Finding the biaxial strain in the (0001) plane that gives GaBPN (P3m1) a target in-plane stress

The task is to find the biaxial strain in the (0001) plane that gives GaBPN (P3m1) an in-plane stress of −14.8 GPa, to within 1.0 GPa. The runs use r2SCAN in VASP 6.6.1. Calculations are available only at the following settings: -3, -1.5, +1.5 and +3 %.

At −1.5 %, the result is −7.0 GPa.

So far the result is too high. It is known that more stretching needs more tensile stress. The search therefore continues with −3 % and obtains −14.8 GPa.

This lies within the tolerance of the target, so the search ends after two runs.